Target: a band gap of 3.087 eV within 0.020 eV for CsPbBr3 (cubic perovskite). Variable: share of Br replaced by Cl. Calculations: PBEsol0, the unnamed code. The crystal structures were relaxed beforehand with LDA. The admissible settings are 0, 33.3, 66.7 and 100 %, and no others.

The first run is at 33.3 % and gives 2.655 eV. The value is too low. One run does not give the direction, so a second run follows at 100 %: 3.078 eV. This is close enough to the target, and the search ends here after two runs.